Finding the strain along [0001] under uniaxial stress at which HfZnO3 (R32) reaches a target density

This search varies the strain along [0001] under uniaxial stress for HfZnO3 (R32) until its density comes within 0.01 g/cm³ of 8.28 g/cm³. Each run uses PBEsol in GPAW 26.7.0. Runs are possible only at 0, +0.75, +1.5 and +2.25 %.

Starting at 0 %, the calculation returns 8.37 g/cm³. With the value too high, the search turns to +0.75 %, because stretching a crystal usually lowers its density. The run gives 8.34 g/cm³. The linear estimate from the last two runs is about +2.25 %. We run at +2.25 %, the closest available setting, and get 8.28 g/cm³. With this result inside the tolerance, the search ends. It takes three runs in all.